### Tuning the volume per atom of LiAlO2 (R-3m) by strain along [1-100] under uniaxial stress

This search looks for the strain along [1-100] under uniaxial stress that gives LiAlO2 (R-3m) a volume per atom of 8.391 Å³, within 0.007 Å³. All runs use PBE in VASP. Calculations can be done for 0, +0.8, +1.6 and +2.4 % and for no other settings.

The first run is at 0 %. It gives 8.258 Å³. Stretching a crystal usually gives it more volume. The value so far is too low. So +1.6 % is tried next. It gives 8.347 Å³.

Drawing a straight line through the two latest runs points to about +2.39 %. So the next run is at +2.4 %, which gives 8.393 Å³. The target was 8.391 Å³. This result is within the tolerance. No further runs are needed.